Here there are 12 films with (11-20) faces, and the goal is the one whose ionisation energy comes to 5.299 eV, within 0.060 eV. Each candidate is calculated separately with PW91, using SIESTA. Each candidate's band gap is already known from earlier calculations, and the table below lists them:

| candidate | crystal structure | film | band gap (eV) |
|---|---|---|---|
| Cd2SeS(11-20) | R-3m | 4.0 Å | 1.2 |
| Mg2TeS(11-20) | – | 9 Å, S at the surface | 2.8 |
| Rb2SnF6(11-20) | P-3m1 | 9.3 Å | 4.4 |
| Sc2Ga5In3N10(11-20) | – | 8 Å, Sc at the surface | 1.4 |
| Si(11-20) | P6_3/mmc | 5.7 Å, H-capped | 2.3 |
| MgZnSe2(11-20) | – | 8 Å, Se at the surface | 2.3 |
| Mg2TeSe(11-20) | – | 9 Å, Se at the surface | 2.7 |
| CdHgTeSe(11-20) | R3m | 6.8 Å | 1.3 |
| SiPbC2(11-20) | P3m1 | 5.1 Å | 0.3 |
| CuCl(11-20) | wurtzite | 3.8 Å | 2.0 |
| MgSe(11-20) | wurtzite | 6.3 Å | 2.8 |
| GaInN2(11-20) | – | 8 Å, In at the surface | 0.8 |

For films with (11-20) faces, earlier results show that the band gap and the ionisation energy mostly rise together, with a larger band gap going along with a higher ionisation energy, and that guides the search.

Beginning with CdHgTeSe(11-20), we get an ionisation energy of 5.182 eV. Since that is too low, Sc2Ga5In3N10(11-20), with a larger band gap of 1.4 eV, is next. Result: 4.171 eV. The result for Sc2Ga5In3N10(11-20) moved away from the target, against the rule of thumb, so the band gap isn't the whole story. Still, the search goes on. We're below the target, so we pick Mg2TeSe(11-20), whose band gap of 2.7 eV is larger. That gives 6.031 eV. The value lies above the target. A crystal with a smaller band gap should help, so CuCl(11-20) (2.0 eV) is next, giving 4.928 eV. The value is too low. The next choice is therefore Si(11-20), which has a larger band gap of 2.3 eV, and its result is 5.332 eV. That settles it: this crystal is the one we were looking for.